This search looks for the biaxial strain in the (0001) plane that gives Cd2PI (R3m) an in-plane stress of 0.697 GPa, within 0.100 GPa. All runs use PBEsol in VASP 6.6.1. The available settings are -1.5, -0.75, +0.75 and +1.5 %, and no others can be run.

We start at +1.5 % and get 1.365 GPa.

So far the result is too high. The physics helps here: more stretching needs more tensile stress. Following that, we go to -0.75 %, which gives -0.767 GPa.

A linear estimate from the last two runs gives about +0.80 %. The nearest setting we can use is +0.75 %, and it gives 0.712 GPa.

That lands within the tolerance, so we are done after three runs.